The search looks among 12 crystals of three elements for one with an elastic constant C12 of 82.83 GPa, within 5.00 GPa. Each candidate is calculated in turn with MACE-MPA-0 in MACE. For each candidate, the mean nearest-neighbour distance was calculated earlier. These values appear below.

| candidate | mean nearest-neighbour distance (Å) |
|---|---|
| AlCu2Ag (F-43m) | 2.638 |
| ZrGeO4 (R-3m) | 2.094 |
| Y2CuO4 (I4/mmm) | 2.127 |
| AlCu9Pt2 (P4/mmm) | 2.607 |
| AgSnBi (R-3m) | 2.895 |
| ZrCu2Ag (Heusler) | 2.754 |
| Ca3SiO (Pm-3m) | 2.581 |
| Co6WMo (P-6m2) | 2.493 |
| ZnSiSe3 (R3c) | 2.401 |
| ZrSiSe (P4/nmm) | 2.708 |
| Al2CoNi2 (I4/mmm) | 2.448 |
| PbZrO3 (cubic perovskite) | 2.278 |

The search was guided by earlier results for crystals of three elements. In these, the elastic constant C12 is mostly lower where the mean nearest-neighbour distance is larger.

Y2CuO4 is calculated first. Its elastic constant C12 comes out as 147.57 GPa. This exceeds the target. Al2CoNi2 is chosen next, since its mean nearest-neighbour distance of 2.448 Å is larger. The result is 146.14 GPa. The result is above the target. So the next candidate has a larger mean nearest-neighbour distance: ZrCu2Ag, at 2.754 Å. It gives 104.05 GPa. The result is too high. The next crystal, AgSnBi, has a larger mean nearest-neighbour distance of 2.895 Å. It yields 26.09 GPa. Of the values computed in four runs, the one for ZrCu2Ag (104.05 GPa) came closest. By those results and the search rule, the wanted crystal should have a mean nearest-neighbour distance between 2.754 Å and 2.895 Å. No untried candidate falls there, so the search ends without a result.